The question addressed here is which of 14 crystals of space group C2 has a shear modulus of 16.88 GPa, within 2.00 GPa. The shear modulus is calculated with PET-OMAD-S+D3(BJ) in UPET 0.3.1, one candidate at a time.

The following table lists the volume per atom of the candidates, taken from earlier calculations.

```
candidate	volume per atom (Å³)
Zr3Si3N8	11.5
In2Cu2SeS3	20.9
Zn2Cd2Te3Se	28.3
Ga2Cu2SeS3	18.4
MgZn5Al4N8	12.0
Al2Ga4PN5	12.2
Si2GeS6	20.4
Mg3Zn3Al4N8	10.8
Zn6Te2Se3S	22.8
Al3InAs2N2	16.2
Al3GaIn2Sb2As4	25.6
Al3InSb2As2	26.2
Zn6TeSe3S2	21.4
Al2Cu2SeS3	18.2
```

For crystals of space group C2, earlier results indicate that the shear modulus is mostly lower where the volume per atom is larger. The choice of the next candidate follows this.

A first calculation for Al2Ga4PN5 yields 83.70 GPa. With the value too high, Zn2Cd2Te3Se is chosen next for its larger volume per atom of 28.3 Å³. Its result is 17.86 GPa. Having reached the target after two runs, the search ends with this crystal.